Matching a target density within crystals of three elements

Candidates from 13 crystals of three elements are calculated one by one with HSE12s in VASP until one has a density of 8.49 g/cm³ within 0.30 g/cm³. The table gives the known mean atomic mass of each candidate.

| candidate | structure | mean atomic mass (u) |
|---|---|---|
| CsNO3 | R3m | 39 |
| HfIrAs | half-Heusler | 149 |
| HfPbO3 | R3m | 87 |
| CuBiS2 | I-42d | 84 |
| GaInSb2 | P3m1 | 107 |
| ZrPdSn | half-Heusler | 105 |
| ZnCdO2 | P-6m2 | 52 |
| ScCuS2 | I-42d | 43 |
| TiIrAs | half-Heusler | 105 |
| Li2GaRh | F-43m | 47 |
| ZrIrAs | half-Heusler | 119 |
| PbTiO3 | R3m | 61 |
| SnPbO3 | R3m | 75 |

Earlier results for crystals of three elements show that those with a higher mean atomic mass mostly have a higher density, which guides the choice.

1. HfPbO3 comes first and gives 10.25 g/cm³.
2. The value exceeds the target, so PbTiO3, with a lower mean atomic mass of 61 u, comes next and gives 8.22 g/cm³.

The search therefore ends here, with this crystal as the one sought.